The aim is to find the pressure at which Sr3SiSe (P3m1) has a density of 3.54 g/cm³ (tolerance 0.04 g/cm³). Calculations were run with PET-OMat-S in UPET. The available settings are limited to 0, 1, 2 and 4 GPa.

The search begins at 0 GPa, which yields 3.46 g/cm³. The value so far is too low. Since pressure raises the density, the next run used 1 GPa, which gave 3.64 g/cm³. Between the neighbouring settings 0 GPa and 1 GPa the result passes through 3.54 g/cm³, but no available setting lands within the tolerance. The best is 0 GPa, which gave 3.46 g/cm³. By linear interpolation the target would be reached at about 0.4 GPa.